## Finding the biaxial strain in the (001) plane that gives MgAuSb (half-Heusler) the in-plane stress we want

We want to find the biaxial strain in the (001) plane at which MgAuSb (half-Heusler) has an in-plane stress of −0.685 GPa, give or take 0.100 GPa. To get there, we run PET-OMAD-S in UPET. Keep in mind that the choices are -2, -1, +1 and +2 %. We can't do a run at any other setting.

First try: −2 %, which gives −1.456 GPa.
We know that more stretching needs more tensile stress. With the current value too low, the sensible next step is −1 %, and that gives −0.693 GPa.
This result meets the target within the tolerance, and with two runs made, we're finished.